Selecting among crystals of space group I4mm by density

Which of 11 crystals of space group I4mm has a density of 4.52 g/cm³, within 0.30 g/cm³? To answer this, the density is calculated for one candidate at a time with r2SCAN in VASP. The mean atomic mass of each candidate is already known and is listed below.

```
candidate       mean atomic mass (u)
BaMg3Nb2Al2O12                    32
Sc4AlIn2N7                        38
Na6PbO5                           35
ZrTiGe2O6                         38
LaRuGe3                           92
TaW2Si3Ge3                        95
InCu2Au2Sn                       126
Sr3HfTiO7                         50
BaHf2PbO6                         80
Zr3HfSi4S4                        58
Sr3HfSnO7                         56
```

The choice is guided by earlier results for crystals of space group I4mm: within that group, those with a higher mean atomic mass mostly show a higher density.

The first calculation, for LaRuGe3, yields 7.63 g/cm³. The result is above the target, which points to a crystal with a lower mean atomic mass. Sr3HfSnO7, whose mean atomic mass is 56 u, gives 6.43 g/cm³. The value is too high. A crystal with a lower mean atomic mass is taken next, BaMg3Nb2Al2O12 (32 u), and gives 4.16 g/cm³. A straight line through the last two results puts the target at a mean atomic mass of about 36 u. Of the candidates left, Na6PbO5 comes closest (35 u), and it gives 4.31 g/cm³. This crystal matches the target within the tolerance and is the one sought.